In this example we ask at which strain along [111] under uniaxial stress the uniaxial stress of SrGe2PbO6 (Fm-3m) reaches 4.9 GPa, within 0.5 GPa. We answer the question with calculations using vdW-DF3-opt2 in Quantum ESPRESSO 7.5. It should be kept in mind that runs are possible at -1.5, -0.75, +0.75 and +1.5 % and at no other settings.

Our starting point is +0.75 %, which gives 2.5 GPa. The current value is too low. From physics we expect the following: more stretching needs more tensile stress. Following this, we continue with +1.5 % and obtain 4.9 GPa. This is within the tolerance of the target, so the search ends here after two runs.